### Screening films with (110) faces for a target ionisation energy

Sought here is a crystal among 13 films with (110) faces with an ionisation energy of 6.7 eV, within 0.1 eV. Values come from r2SCAN in the unnamed code, one candidate at a time.

Each candidate's mean nearest-neighbour distance, known from earlier calculations, is shown in the table.

```
candidate         crystal structure                     film  mean nearest-neighbour distance (Å)
InSb(110)               zinc blende                    9.3 Å                               2.8237
La2SeNF(110)                   C2/m                   15.1 Å                               2.4586
ZnBeTe2(110)                  I-42d                   10.3 Å                               2.4659
TaCrO4(110)                  I4_1md                    9.3 Å                               1.9013
HfTiNi2Sn2(110)              Pmn2_1                    3.8 Å                               2.3914
BeSnAs2(110)                  I-42d                    4.0 Å                               2.2941
LaSO(110)                      Cmce                    5.4 Å                               2.1550
SnPbO3(110)                    Cmcm                    6.2 Å                               2.0734
Ca2Ge3O8(110)                  C2/m                    5.1 Å                               1.8388
Sr2ZnAsP(110)                Cmc2_1                   12.2 Å                               2.6318
ZnO(110)                   P4_2/mnm                    5.9 Å                               1.8685
Be5Sn5Sb4P6(110)                  –  10 Å, Sb at the surface                               2.2820
LaNiBi(110)            half-Heusler                   11.7 Å                               2.6917
```

The choice is guided by earlier results for films with (110) faces: where the mean nearest-neighbour distance is larger, the ionisation energy is mostly lower.

The first candidate is HfTiNi2Sn2(110), and its ionisation energy comes out as 4.3 eV.

Too low. Turning to a smaller mean nearest-neighbour distance, the next candidate is Ca2Ge3O8(110) (1.8388 Å), which gives 7.2 eV.

From the last two results, a straight line points to a mean nearest-neighbour distance near 1.9341 Å. Running TaCrO4(110), at 1.9013 Å, gives 6.8 eV.

This is the crystal that was looked for. It meets 6.7 eV, and the search needed three runs.